The goal is an elastic constant C44 of 34.3 GPa, within 0.6 GPa, among 9 crystals of space group P-4m2 that contain sulfur. We calculate candidates one by one with PET-MAD-S 1.6 in UPET. Earlier calculations give the volume per atom for every candidate, as the following table shows.

```
candidate	volume per atom (Å³)
Cd6Te5S	33.4
BeHgS2	19.5
MgHgS2	24.3
Hg6Te5S	33.8
CuInS2	21.2
CdZnS2	22.3
Hg4Te3S	33.0
Mg4Te3S	30.6
Cd4TeSeS2	28.5
```

Among crystals of space group P-4m2 that contain sulfur, a larger volume per atom mostly goes with a lower elastic constant C44, according to earlier results. This guides which candidate we try. We start with Hg6Te5S, which gives 19.8 GPa. Too low, so we pick MgHgS2, with a smaller volume per atom of 24.3 Å³, and get 25.1 GPa. Since the value is too low, we try BeHgS2, which has a smaller volume per atom (19.5 Å³). It gives 40.5 GPa. A straight line through the last two results puts the target at a volume per atom of about 21.4 Å³. Of the crystals left, CuInS2 comes nearest, with 21.2 Å³. It gives 33.5 GPa. We close the search with four runs done and no hit. The wanted crystal should have a volume per atom between 19.5 Å³ and 21.2 Å³, according to the results and the search rule, but the list of untried candidates holds none in that range. The closest value belongs to CuInS2, at 33.5 GPa.